## A target mean nearest-neighbour distance among crystals that contain oxygen

Calculations with MACE-MPA-0 in MACE 0.3.16 are run on one candidate at a time to find which of 10 crystals that contain oxygen has a mean nearest-neighbour distance of 2.264 Å, within 0.030 Å. The table below gives the mean atomic mass of each candidate, which was already known before the search began.

```
candidate,structure,mean atomic mass (u)
CaMn2Si4O12,C2,24
KLi2AuO2,I4mm,47
BaSiSO2,P4/mmm,46
Ca2Cd2SO3,P4/mmm,48
HfSi2GeO8,R3m,36
Hf4Al2CO,P-3m1,99
Ba3PbO,Pm-3m,127
NaLaTi4Pb2O12,P-42m,48
Si3GeO8,Cmmm,24
Li2MnCr3O8,P6_3mc,25
```

In earlier results for crystals that contain oxygen, a larger mean nearest-neighbour distance mostly appears together with a higher mean atomic mass, and the search used this relation to decide which candidates to calculate.

For HfSi2GeO8, the first crystal tried, the result is 1.658 Å.

To bring the value up, the search turns to Hf4Al2CO, which has a higher mean atomic mass of 99 u. Its result is 2.421 Å.

Since the value lies above the target, the search moves to a lower mean atomic mass and takes Ca2Cd2SO3 (48 u), which yields 2.342 Å.

To bring the value down, the search turns to BaSiSO2, which has a lower mean atomic mass of 46 u. Its result is 2.250 Å.

This crystal is the one that was looked for, and the search stopped here.